The aim of this numerical experiment is to find, among 15 crystals of four elements, one whose mean nearest-neighbour distance is 1.71 Å within 0.02 Å. The mean nearest-neighbour distance is calculated with PET-OMat-S in UPET, one candidate at a time. For every candidate the mean atomic mass is known in advance, and it is given in the table below.

| candidate | mean atomic mass (u) |
|---|---|
| VMnSbAs (P3m1) | 75.64 |
| TiTa2Nb2N5 (R-3m) | 66.56 |
| LiMnPO4 (Pnma) | 22.41 |
| Ta2WMoP4 (Pm) | 95.70 |
| GePbAsN (P3m1) | 92.19 |
| YScAlN3 (Cm) | 33.81 |
| Ti4Mo2BN (P-3m1) | 51.02 |
| HfTi2W3N6 (P3m1) | 75.82 |
| Ga4SbAs2P (P1) | 72.68 |
| Nd2VCrO6 (P4/mmm) | 48.74 |
| ZnCdIN (R3m) | 79.67 |
| MnTlCuN2 (P-4m2) | 70.18 |
| LaSc2RuO6 (R3) | 42.59 |
| HfTaNbN3 (P3m1) | 82.39 |
| TaNbW2Mo4 (R-3m) | 128.17 |

The choice of candidate follows a trend seen in earlier results for crystals of four elements: where the mean atomic mass is higher, the mean nearest-neighbour distance is mostly larger as well.

1. We begin with Ti4Mo2BN, and the calculation gives 2.32 Å.
2. Since the result lies above the target, we turn to a crystal with a lower mean atomic mass, namely LiMnPO4 at 22.41 u. It gives 1.72 Å.

The crystal therefore matches the target within the tolerance and is the one the search was looking for.